At which biaxial strain in the (0001) plane does the Fermi velocity of B2SbN (P3m1) reach 3.259 ×10⁵ m/s, within 0.050 ×10⁵ m/s? I answered this with PBE calculations in Quantum ESPRESSO. I have -1, 0, +1 and +2 % to choose from when setting up runs, and nothing in between.

Starting at 0 %, I get 3.787 ×10⁵ m/s. That is too high, and one run does not show which way to go, so I tried -1 %. It gives 4.172 ×10⁵ m/s. The linear estimate from the last two points is about +1.4 %. I ran the closest available setting, +1 %, and got 3.477 ×10⁵ m/s. From a linear estimate over the last two runs, the target should be near +1.6 %. The nearest setting I can use is +2 %: 3.249 ×10⁵ m/s. That is within the tolerance, so the search ends here.